## Search over biaxial strain in the (0001) plane for a target band gap in AlN (wurtzite)

At which biaxial strain in the (0001) plane does the band gap of AlN (wurtzite) come to 4.46 eV, within 0.02 eV? This is determined by calculations with PBE+D4 in VASP. The available settings are limited to -1, -0.5, 0, +0.5 and +1 %, and no runs are possible in between.

The first run, at 0 %, gives 4.25 eV. The value falls short of the target. To establish which way to go, a run at −1 % follows. It gives 4.46 eV. This is within tolerance of the target, and the search ends.